## Search for a wanted maximum zone-centre phonon frequency without LO shift among crystals of two elements

Which of 12 crystals of two elements has a maximum zone-centre phonon frequency without LO shift of 164.00 cm⁻¹, within 20.00 cm⁻¹? To answer this, the maximum zone-centre phonon frequency without LO shift is calculated with LDA in Quantum ESPRESSO for one candidate after another.

The following table gives the mean nearest-neighbour distance of the candidates, based on earlier calculations.

\begin{tabular}{lrr}
\hline
candidate & structure & mean nearest-neighbour distance (Å) \\
\hline
CaF2 & fluorite & 2.3060 \\
Na2Se & antifluorite & 2.8804 \\
MnFe & CsCl type & 2.3742 \\
MgTe & zinc blende & 2.7567 \\
SiO2 & P3\_121 & 1.6094 \\
ZrO2 & I4\_1/amd & 2.0518 \\
SiS2 & I-42d & 2.1287 \\
NiPt2 & fluorite & 2.4354 \\
AlP & zinc blende & 2.3523 \\
SiGe & zinc blende & 2.3798 \\
LiI & rock salt & 2.9022 \\
BeTe & wurtzite & 2.4048 \\
\hline
\end{tabular}

Earlier results for crystals of two elements show that those with a larger mean nearest-neighbour distance mostly have a lower maximum zone-centre phonon frequency without LO shift. This guides the choice of candidates. The first candidate is MgTe, and its maximum zone-centre phonon frequency without LO shift comes out at 245.96 cm⁻¹. That is too high. A candidate with a larger mean nearest-neighbour distance is needed, so Na2Se (2.8804 Å) comes next and gives 183.99 cm⁻¹. This crystal meets the requirement, and the search ends here.